## Search over pressure for a target maximum zone-centre phonon frequency without LO shift of AlGaIn2O6 (P-6m2)

The task was to determine at which pressure AlGaIn2O6 (P-6m2) has a maximum zone-centre phonon frequency without LO shift of 769.12 cm⁻¹ to within 2.00 cm⁻¹. I answered it with LDA runs in VASP. My runs are restricted to a fixed set of settings, namely 0, 2, 4 and 8 GPa.

The first run, at 2 GPa, gave 756.72 cm⁻¹. The value is below the target. To find the direction, I tried 4 GPa, which gave 767.99 cm⁻¹. The result lies within the tolerance of the target, so no further runs are needed.